**Search among crystals of space group Pm for a target mean nearest-neighbour distance**

Among 11 crystals of space group Pm, a mean nearest-neighbour distance of 1.659 Å, within 0.020 Å, is sought. Each candidate is calculated in turn with PBEsol in Quantum ESPRESSO 7.5. The candidates and their known mean atomic mass are as follows.

| candidate | mean atomic mass (u) |
|---|---|
| ScAlGa2N4 | 33.43 |
| ScZnAlSnN4 | 39.01 |
| Hf3Si3N8 | 52.27 |
| HfTi2NiSi4 | 55.66 |
| Ca4BrClF6 | 32.47 |
| Sr6Ca3La5 | 95.75 |
| Ga3InAs3P | 72.47 |
| Na2TeH2O | 31.93 |
| Ga2In2As3P | 78.10 |
| HfGeSn4N8 | 59.86 |
| Hf4Nb2C3N3 | 81.49 |

Among crystals of space group Pm, those with a higher mean atomic mass have mostly had a larger mean nearest-neighbour distance in earlier results, and the search uses this.

The first candidate is Sr6Ca3La5, with a mean nearest-neighbour distance of 3.718 Å. The value lies above the target, so Na2TeH2O is chosen for its lower mean atomic mass, 31.93 u. It yields 1.662 Å. This meets the target within the tolerance, so the search ends here with this crystal.